Screening crystals that contain arsenic by density

This exercise looks for a density of 4.46 g/cm³, within 0.08 g/cm³, among 12 crystals that contain arsenic. Candidates are run one after the other with rev-vdW-DF2 in CP2K. For guidance we use the mean atomic mass, which is known for all candidates:

| candidate | structure | mean atomic mass (u) |
|---|---|---|
| Al2GaAs3 | I-4m2 | 58 |
| Ga2In3As3P2 | R3m | 77 |
| Ga2AsP | P-4m2 | 61 |
| Ga2SbAs | P-4m2 | 84 |
| AlGaIn2As2P2 | Pm | 67 |
| B2AsN | P-6m2 | 28 |
| Al4SbAs2P | Pmm2 | 51 |
| BAs | P6_3/mmc | 43 |
| K4ZnAs2 | R-3m | 53 |
| AlGaAsN | P3m1 | 46 |
| Al2InAsN2 | I-4m2 | 45 |
| Al2AsP | Pmn2_1 | 40 |

Within crystals that contain arsenic, earlier results show that the density is mostly higher when the mean atomic mass is higher. Candidates are chosen with this in mind.

1. First we calculate Al2AsP: the density is 3.00 g/cm³.
2. The result falls short of the target. We pick a crystal with a higher mean atomic mass, AlGaIn2As2P2 at 67 u, and obtain 4.49 g/cm³.

The search ends with this crystal, which meets the target after two runs.